# Finding the strain along [010] under uniaxial stress that gives HCl (Cmc2_1) the uniaxial stress I want

The aim is to locate the strain along [010] under uniaxial stress for which the uniaxial stress of HCl (Cmc2_1) comes to -0.08 GPa within 0.02 GPa, using PET-MAD-S 1.6+D3(BJ) in UPET. The calculations can only be done at -2.4, -1.2, +1.2 and +2.4 %, not at values in between.

A first calculation at -2.4 % comes out at -0.17 GPa. At this point the result is too low. We know that more stretching needs more tensile stress, so the search moves to +1.2 %, and that run gives 0.05 GPa. Drawing a straight line through the two most recent points puts the target near -0.9 %, so the next run is at -1.2 %, the closest setting available, and it yields -0.09 GPa. That is within the tolerance of the target, so the search stops here.